This search looked for the strain along the line at right angles to a shortest lattice vector under uniaxial stress that gave ReWS4 (single layer) a work function of 4.393 eV, within 0.009 eV. The work function was calculated with PBE+rVV10L, using VASP. All crystals had first been relaxed with LDA, and these structures were then used for the calculations. Calculations could be done only for the settings -2, -1, 0, +1 and +2 %, and no values between or beyond these were available.

A first run was made at −2 %. It gave 4.263 eV. With the first result too low at the outermost setting, only one direction was left to search. I then ran −1 %, and it gave 4.301 eV.

A linear estimate based on the last two runs gave about +1.4 %. The run at the nearest available setting, +1 %, gave 4.388 eV. As this was close enough to 4.393 eV, the search was finished.